Here the question is which of 10 crystals of two elements gives a density of 8.96 g/cm³. A deviation of 0.30 g/cm³ is allowed. The density is calculated candidate by candidate, using PBEsol in the unnamed code. The mean atomic mass is already available for all candidates. The table gives it.

| candidate | mean atomic mass (u) |
|---|---|
| Si7Ge (R3m) | 33.65 |
| Be3N2 (R3m) | 11.01 |
| BeRh (CsCl type) | 55.96 |
| InSe (C2/m) | 96.90 |
| B13C2 (R-3m) | 10.97 |
| Co5Ge7 (I4mm) | 66.92 |
| Cu2Se (F-43m) | 68.69 |
| MgF (I4/mmm) | 21.65 |
| Ta2O5 (C2) | 63.13 |
| WSe2 (P-3m1) | 113.93 |

The choice is guided by earlier results. In crystals of two elements, the mean atomic mass and the density mostly rise together. A higher mean atomic mass points to a higher density.

First comes InSe. Its result is 5.75 g/cm³. The value falls short. So the search moves to a higher mean atomic mass. Next is WSe2, with 113.93 u. It yields 9.09 g/cm³. The search ends here. This crystal is the one sought.